### Matching a target volume per atom within a set of crystals that contain tin

Which of 11 crystals that contain tin has a volume per atom of 17.331 Å³, within 0.800 Å³? We calculate the volume per atom with PBEsol in VASP, one candidate at a time.

For every candidate, the mean atomic mass is known in advance. Here are the values:

```
candidate           mean atomic mass (u)
HfSn3O6 (P4/mmm)                      63
CsSnICl2 (P4/mmm)                     90
SnTe (NiAs type)                     123
CuAuPd2Sn2 (P-3m1)                   118
WSnTe8 (P422)                        132
WSn2 (P6_222)                        140
SnPb2TeS2 (Imm2)                     121
LiAgPtSn (F-43m)                     107
GeSn (P3m1)                           96
AlCuSn (Ima2)                         70
Fe4Si3Sn (R3)                         53
```

For crystals that contain tin, a higher mean atomic mass mostly goes with a larger volume per atom, according to earlier results. This helps us decide which candidate to try. Starting with Fe4Si3Sn, we get a volume per atom of 12.069 Å³. Since we are below the target, we move to a higher mean atomic mass and try AlCuSn, with a mean atomic mass of 70 u. This gives 17.161 Å³. That meets the target of 17.331 Å³ within the tolerance, so this is the crystal we wanted.